The target is an ionisation energy of 3.31 eV, within 0.10 eV. The candidates are 16 films that contain sulfur. Each is calculated in turn with PBE in VASP 6.6.1.

Earlier calculations give the band gap of each candidate. The table lists these values.

```
candidate          crystal structure                     film  band gap (eV)
CuAgAs2S2(100)                Pmn2_1                    5.8 Å          1.090
AlCuS2(110)                    I-42d                    7.6 Å          1.800
KTiS2(11-20)                    R-3m                    3.7 Å          0.340
Cd2SeS(100)                   Pmn2_1                    4.3 Å          1.999
LaCuSO(100)                   P4/nmm                    4.0 Å          1.341
Na2S(010)                       Pnma                    8.6 Å          1.880
Bi2SO2(101)                   I4/mmm                    3.7 Å          1.824
ScAgS2(11-20)                    R3m                    5.6 Å          1.602
Zn4CdTeS4(11-20)                 R3m                    8.0 Å          1.711
NaS(11-20)                  P6_3/mmc                    9.0 Å          1.409
Zn3Cd2SeS4(11-20)                R3m                    4.0 Å          2.420
Zn3SeS2(10-10)                     –  10 Å, Se at the surface          1.770
ZnS(11-20)                    P6_3mc                    9.6 Å          2.483
Cd2Hg2SeS3(11-20)               P3m1                    4.3 Å          1.788
SnPb4SeS4(100)                  I4mm                    6.4 Å          0.490
CaBe2CS(11-20)                  P3m1                    5.1 Å          1.259
```

We limit the rule to films that contain sulfur. For these, earlier results show that a larger band gap mostly means a higher ionisation energy. The next candidate is chosen accordingly. ScAgS2(11-20) is calculated first. Its ionisation energy is 5.65 eV. The result lies above the target. So we move to a smaller band gap. KTiS2(11-20), with 0.340 eV, gives 3.37 eV. The result meets 3.31 eV. So this crystal is the answer.